Here 13 crystals of space group Immm are searched for a Young's modulus of 240.01 GPa, within 10.00 GPa. r2SCAN runs in the unnamed plane-wave code take them one after another.

Candidates and their volume per atom, from earlier calculations:

| candidate | volume per atom (Å³) |
|---|---|
| Sc4GaN5 | 11.0 |
| Sc4InN5 | 11.6 |
| Ge3Se2S | 21.3 |
| KAg2Cl3 | 24.1 |
| Sc3Al2N5 | 10.2 |
| Hf2GeSnO8 | 11.6 |
| ZrTiGe2O8 | 10.5 |
| Mg2SnS3 | 20.3 |
| Y2AlN3 | 12.7 |
| VPt2 | 14.4 |
| PdW2B2 | 11.3 |
| Li2Ag2SO | 17.1 |
| Sc4AlN5 | 10.8 |

The choice rests on earlier results for crystals of space group Immm. There, the Young's modulus is mostly lower where the volume per atom is larger.

First up: Hf2GeSnO8. Result: 280.27 GPa.

To bring the value down, the next candidate has a larger volume per atom: Y2AlN3 (12.7 Å³). It returns 246.24 GPa.

With this result, the crystal sought is identified.